# Screening crystals that contain lithium for a desired band gap

The aim is to identify which of 8 crystals that contain lithium has a band gap of 0.9 eV, to within 0.2 eV. The band gap is calculated with LDA+SOC in GPAW 26.7.0, one candidate at a time. The calculations were performed on crystal structures that had first been relaxed with PBEsol.

For all candidates, the mean atomic mass is known in advance and is given below.

```
candidate  structure  mean atomic mass (u)
LiAgS         P4/nmm                 48.96
Li2Se          Pn-3m                 30.95
LiInO2      I4_1/amd                 38.44
LiLuF4        I4_1/a                 42.98
LiGaTe2        I-42d                 82.97
LiLuF4          P2/c                 42.98
LiAgTe        P4/nmm                 80.80
LiInTe2        I-42d                 94.24
```

As earlier results for crystals that contain lithium show, those with a higher mean atomic mass mostly have a smaller band gap, and this relationship informs the order in which candidates are examined. Starting with LiLuF4 (P2/c), the calculated band gap is 6.2 eV. Since the result exceeds the target, the next candidate is chosen with a higher mean atomic mass. This is LiInTe2, with a mean atomic mass of 94.24 u, and its calculation yields 1.0 eV. As this value is within the tolerance of the target, the search is concluded, and this crystal is the one sought.